**Searching among crystals that contain zinc for a given minimum direct gap**

One of 11 crystals that contain zinc is wanted whose minimum direct gap is 1.457 eV within 0.050 eV. The minimum direct gap comes from PBE+D3(BJ) runs in VASP 6.6.1, one crystal per run.

For every candidate, the formation energy is already available from previous calculations and is listed below.

| candidate | structure | formation energy (eV/atom) |
|---|---|---|
| ZnB2I8 | P-3m1 | -0.241 |
| Sc2Zn2S5 | P-3m1 | -1.371 |
| ZnHg2Te3 | C2 | -0.145 |
| ZnCdTeSe | Pmm2 | -0.304 |
| MgZn2PbTe4 | P-4m2 | -0.369 |
| MgZnBrN | R3m | -0.691 |
| ZnSe | zinc blende | -0.655 |
| Zn2In2S5 | P-3m1 | -0.614 |
| ZnPb3O4 | P4mm | -1.107 |
| TiZnCl2O2 | Pmm2 | -1.999 |
| ZnSnO2 | P4/nmm | -1.211 |

The formation energy serves as a guide here, since earlier results for crystals that contain zinc show that a higher formation energy mostly comes with a smaller minimum direct gap. MgZn2PbTe4 comes first and gives 1.393 eV. The result is below the target. We move to a lower formation energy and take Zn2In2S5 (-0.614 eV/atom), which gives 0.360 eV. With Zn2In2S5 the result moved the wrong way, which shows that the formation energy does not account for everything. Since that is too low, Sc2Zn2S5, with a lower formation energy of -1.371 eV/atom, is next. Result: 1.714 eV. A straight line through the last two results puts the target at a formation energy of about -1.227 eV/atom. Nearest among the rest is ZnSnO2 (-1.211 eV/atom), which gives 1.485 eV. This crystal is the one sought, and the search ends here.